At which biaxial strain in the (001) plane does the mean nearest-neighbour distance of CaSe (rock salt) reach 2.889 Å, within 0.006 Å? This question is answered by calculations with PBEsol in Quantum ESPRESSO. Only the settings -3, -2, -1 and 0 % can be used in the calculations.

Starting at 0 %, the value comes out as 2.934 Å. It is known that stretching a crystal usually moves its atoms apart. With the present value too high, the search therefore continues with −1 %, and the result is 2.904 Å. The direction is correct, yet the step was too small. We proceed to −3 % and obtain 2.846 Å. The runs at −3 % and −1 % fall on either side of the target, so we continue at −2 % and obtain 2.875 Å. Since −2 % and −1 % are neighbouring settings whose results bracket the target of 2.889 Å, and neither result is within the tolerance, no available setting satisfies the condition. The nearest result is 2.875 Å, obtained with −2 %. By linear interpolation the target corresponds to about −1.5 %.